**Search over biaxial strain in the (010) plane for a given effective hole mass in GaInS3 (Cm)**

LDA calculations in GPAW 26.7.0 are used to find at which biaxial strain in the (010) plane the effective hole mass of GaInS3 (Cm) equals 0.961 mₑ, within 0.006 mₑ. Calculations can be carried out only at the following settings: -0.75, 0, +0.75 and +1.5 %.

Starting at 0 %, the result is 0.872 mₑ.

Since the value is too low and a single run gives no direction, a second run follows at +0.75 %, giving 0.913 mₑ.

The last two runs, joined by a straight line, put the target near +1.63 %. +1.5 % is the closest available setting and gives 0.957 mₑ.

This meets the target of 0.961 mₑ within the tolerance, and no further runs are needed after three runs.

For reference, the complete set of runs is collected here in the order they were made.

| strain (%) | hole mass (mₑ) |
|---|---|
| 0 | 0.872 |
| 0.75 | 0.913 |
| 1.5 | 0.957 |